The task: find the biaxial strain in the (0001) plane at which Ga2AsP (P3m1) has a density of 4.45 g/cm³, to within 0.02 g/cm³. Each run is a PBEsol calculation in VASP. Only the settings 0, +1.5, +3 and +4.5 % are available for runs.

The search begins at 0 %, which gives 4.77 g/cm³. The value is too high. Since stretching a crystal usually lowers its density, the next setting to try is +1.5 %, which gives 4.66 g/cm³. Draw a straight line through the last two results: it hits the target near +4.4 %. The nearest setting we can use is +4.5 %, and it gives 4.45 g/cm³. This is within the tolerance, so the search stops here.